### Finding a set band gap among crystals that contain gallium

This entry searches 13 crystals that contain gallium for one with a band gap of 4.55 eV, within 0.09 eV. Candidates are calculated one by one with PBE+D3 in CP2K 2026.2. Geometries were not relaxed here. They were taken from a relaxation with PBE.

The mean atomic mass is known for all candidates and is given here.

```
candidate	structure	mean atomic mass (u)
AlGa3Bi2As2	Cm	100.5
AlGa2SbP2	I-4m2	58.4
Al10Ga2C3	C2	29.7
GaB4P5	Cm	26.8
Al3Ga2InN6	P3m1	34.9
Zn2Al2GaInO8	C2/m	35.5
AlGaSbN	Pc	58.1
GaCuSeS	P3m1	61.1
Al2Ga2Sb3As	Pm	79.2
AlGaIn2O6	P-6m2	42.2
Al2Ga2InSb5	Imm2	91.7
Al3GaO6	R32	24.7
Al5Ga7C3	P1	43.9
```

For crystals that contain gallium, earlier results indicate that the band gap is mostly smaller where the mean atomic mass is higher. The search uses this to decide which candidate to try.

The first candidate is Al3Ga2InN6. Its band gap is 1.30 eV. Below the target. A lower mean atomic mass is needed, so Al3GaO6 comes next, with 24.7 u. Its result is 4.49 eV. This crystal meets the target. Done.